You want to know what share of Se replaced by Te brings the density of ZnIn2Se4 (I-42m) to 5.11 g/cm³, give or take 0.02 g/cm³. I find out with PET-OMat-S in UPET. Keep in mind that the setup allows 0, 25, 50, 75 and 100 % and nothing else.

The first run, at 75 %, gives 5.32 g/cm³. The value lies above the target. To find the direction, I add a run at 25 %, which gives 5.16 g/cm³.

A straight line through the last two runs reaches the target at about 9 %. The nearest setting available is 0 %, and it gives 5.08 g/cm³. Although 5.11 g/cm³ falls between the results for the neighbouring settings 0 % and 25 %, neither of them comes within the tolerance, so the search ends without a match. Of the two, 0 % comes closest with 5.08 g/cm³, and interpolating linearly between them puts the target near 9 %.

Here are all of those runs in one table, in the order I made them.

| share replaced (%) | density (g/cm³) |
|---|---|
| 75 | 5.32 |
| 25 | 5.16 |
| 0 | 5.08 |